## Screening crystals of space group P4mm for a target elastic constant C13

The target is an elastic constant C13 of 82 GPa, within 4 GPa. There are 12 crystals of space group P4mm to choose from. Each is calculated in turn with MACE-MPA-0 in MACE 0.3.16.

Earlier calculations give the formation energy of each candidate. The table lists these values.

```
candidate     formation energy (eV/atom)
Al2CuRh                            −0.50
Mg2ZnCdO4                          −1.99
Th2BiIO2                           −2.42
LaScCu2Te2O2                       −1.83
Al9NiAgIr                          −0.21
Co2CuAg                             0.19
TiNbPb2O6                          −2.27
Mn3Co3Ni4                           0.02
Co3Ni3Cu2                           0.08
MnCo2Ni2Pt3                        −0.07
TiAlCuRh                           −0.56
SrTaRu2Si2                         −0.29
```

Earlier results for crystals of space group P4mm show a trend. Those with a higher formation energy mostly have a higher elastic constant C13. We use this to guide the choice.

Al9NiAgIr is the first candidate. It gives 90 GPa.

Too high. A crystal with a lower formation energy is next. Al2CuRh has −0.50 eV/atom and gives 80 GPa.

This crystal is the one we looked for. The search ends here.